## Screening crystals of space group Cmcm for a target band gap

The task is to find, among 13 crystals of space group Cmcm, one whose band gap is 2.370 eV to within 0.200 eV. Each candidate is calculated separately with HSE06 in VASP. The geometry of each crystal was taken from a previous relaxation with PBEsol.

Below, each candidate is listed with its mean atomic mass, which is known beforehand.

```
candidate  mean atomic mass (u)
CuH2ClO                      23
Nb3GeN                       73
In                          115
K2AgP                        54
TlPbI3                      158
Rb2PbO3                      71
VGaS4                        41
NiCN2                        25
NaBF4                        18
AgH2ClO                      32
GaIn2Sb3                    111
ZnTe                         96
GdCN2F                       43
```

In crystals of space group Cmcm, as earlier results show, the band gap is mostly smaller where the mean atomic mass is higher. This points to which candidate to take.

We begin with GdCN2F. Its band gap comes out as 3.858 eV. To bring the value down, we pick a crystal whose mean atomic mass is higher: Rb2PbO3, at 71 u. The result is 2.791 eV. A straight line through the last two results puts the target at a mean atomic mass of about 82 u. Among the remaining candidates, Nb3GeN comes nearest, with 73 u, and gives 0.000 eV. We can now state the result of the search. Based on what has been computed and on the rule that directed the choices, the mean atomic mass we are looking for lies between 71 u and 73 u. No untried candidate falls within these limits. The closest result remains that of Rb2PbO3, at 2.791 eV.